The task is to find the strain along [100] under uniaxial stress at which the volume per atom of YScAl2N4 (Pmm2) reaches 10.55 Å³, within 0.02 Å³. Each run is a PET-OMAD-S calculation in UPET. Calculations can be performed at -4.5, -3, -1.5 and 0 % only.

Starting at -4.5 %, the run returns 10.34 Å³. It is known that stretching a crystal usually gives it more volume. As the value so far is too low, -3 % is the appropriate next setting. It yields 10.44 Å³. A straight line through the last two runs reaches the target at about -1.3 %. The nearest available setting is -1.5 %, which gives 10.54 Å³. This is within the tolerance of the target, and the search ends after three runs.